### Dependence of the volume per atom of YRu3Si2 (P6/mmm) on biaxial strain in the (10-10) plane

A target volume per atom of 16.4 Å³, with a tolerance of 0.1 Å³, is set for YRu3Si2 (P6/mmm). The required biaxial strain in the (10-10) plane is located by calculations with PET-MAD-S 1.6 in UPET 0.3.1. Runs are restricted to -3, -1.5, 0, +1.5 and +3 %.

A first run is made at 0 % and gives 15.9 Å³. Because stretching a crystal usually gives it more volume, and the value so far is too low, the search was moved to +1.5 %. A value of 16.1 Å³ was found. A straight-line estimate through the last two points gives about +3.7 %. The nearest available setting is +3 %, and it yields 16.4 Å³. This is within the tolerance, and the search ends after three runs.